## Search over biaxial strain in the (0001) plane for a target volume per atom of ZrSiC2 (R3m)

The biaxial strain in the (0001) plane is sought at which the volume per atom of ZrSiC2 (R3m) comes to 14.36 Å³, to within 0.04 Å³. Runs use PET-OMat-S with UPET 0.3.1. The answer is limited to the computed settings, which are 0, +1.5, +3 and +4.5 %.

The search begins at +3 % with a result of 14.10 Å³.

The last result is too low. As stretching a crystal usually gives it more volume, the next candidate is +4.5 %, whose run gives 14.37 Å³.

This satisfies the tolerance. No more settings are tried.